## Biaxial strain in the (0001) plane needed for a chosen density in SiSn (P-6m2)

This entry tracks a search for the biaxial strain in the (0001) plane that brings the density of SiSn (P-6m2) to 4.777 g/cm³, within 0.009 g/cm³, using LDA calculations in GPAW 26.7.0. Calculations are available only at the following settings: -2.4, -1.6, -0.8 and 0 %.

A first calculation at −0.8 % yields 4.721 g/cm³. The value so far is too low. Since stretching a crystal usually lowers its density, the next setting to try is −2.4 %, which gives 4.843 g/cm³.

A straight-line estimate through the last two runs lands at about −1.53 %. Since −1.6 % is the nearest available setting, that was run next, giving 4.782 g/cm³. That meets the target within the tolerance, which ends the search after three runs.